Step by step: setting the density of Zn3SbP (Pmm2) with the biaxial strain in the (001) plane

At which biaxial strain in the (001) plane does the density of Zn3SbP (Pmm2) reach 5.507 g/cm³? We allow a tolerance of 0.010 g/cm³ and find the answer with PBEsol calculations in VASP. The settings available to us are limited to -2.4, -1.2, 0, +1.2 and +2.4 %, so the search has to stay within these values.

As a starting point we choose +1.2 %, and the calculation gives 5.565 g/cm³.

At this point the result is too high. Here a basic fact helps us: stretching a crystal usually lowers its density. Following it, we choose +2.4 % for the next run and obtain 5.506 g/cm³.

That result lies within the tolerance, and we can stop here. The search took two runs.

Interpolating between our results, we find that the value would be exactly 5.507 g/cm³ at about +2.38 %.